At what biaxial strain in the (0001) plane does the Fermi velocity of NiCu3 (R-3m) reach 5.557 ×10⁵ m/s, within 0.020 ×10⁵ m/s? Calculations with LDA in SIESTA are used to answer this. Only the settings -2, -1, 0, +1 and +2 % may be used for the runs.

The first calculation, at 0 %, yields 5.699 ×10⁵ m/s. This is too high, and a single run cannot show which way to move, so a second run is made at +2 %. It gives 5.551 ×10⁵ m/s. The result meets the target within the tolerance, and the search stops here, after two runs.